**In search of the right share of Ge replaced by Sn: the density of Si2Ge (I-4m2)**

Calculations with PET-OMAD-S, performed in UPET 0.3.1, are used to locate the share of Ge replaced by Sn at which Si2Ge (I-4m2) has a density of 3.859 g/cm³, within 0.030 g/cm³. Calculations are available only at the following settings: 0, 25, 50, 75 and 100 %.

The first run, at 100 %, gives 3.972 g/cm³. Since the first run already used an extreme setting and its result came out too high, there was no choice about the direction of the next step. That step was 50 %, with a result of 3.738 g/cm³. A linear estimate from the two most recent results points to roughly 76 %. The closest setting that can be used is 75 %, and it yields 3.860 g/cm³. With this result inside the tolerance, the search is complete after three runs.